# Dependence of the uniaxial stress of InP (zinc blende) on strain along [001] under uniaxial stress

At which strain along [001] under uniaxial stress does the uniaxial stress of InP (zinc blende) equal 0.875 GPa, within 0.200 GPa? The question is answered by PBEsol calculations in GPAW 26.7.0. Results may be obtained at -3, -1.5, +1.5 and +3 %, but not at intermediate or other settings.

The search begins at +3 %, where the result is 1.844 GPa. At this stage the result was too high. It is known that more stretching needs more tensile stress. Accordingly, the search moved to +1.5 %, where the calculated value was 0.893 GPa. As this is within the tolerance of the target value, no further runs were made. The search required two runs.